My goal was a volume per atom of 10.00 Å³ for MgO2 (Pa-3), within 0.01 Å³, by adjusting the strain along [001] under uniaxial stress. I did the calculations in MACE at the MACE-MPA-0 level. Of all the settings, only -3, -1.5, 0, +1.5 and +3 % are open to me for runs.

My first run, at 0 %, gave 9.87 Å³. The value so far was too low. Since stretching a crystal usually gives it more volume, I knew which side to go to, and the next run at +1.5 % gave 9.94 Å³. Following a straight line through the last two results, I expected the target near +2.8 %. So I tried +3 %, the nearest setting, and got 10.00 Å³. This is close enough to 10.00 Å³, and the search ended with that run.